Finding the pressure that gives BP (zinc blende) a chosen minimum direct gap

The pressure is varied for BP (zinc blende). The aim is a minimum direct gap of 3.436 eV, with a tolerance of 0.009 eV. SIESTA computes each run with PBE. The search is limited to the settings 0, 5, 10 and 20 GPa.

We start at 0 GPa. The result is 3.388 eV.

An extreme setting was tried first. The value there is too low. Only one direction is left open. Setting 5 GPa is run next. It yields 3.435 eV. That lies within the tolerance. The search took two runs.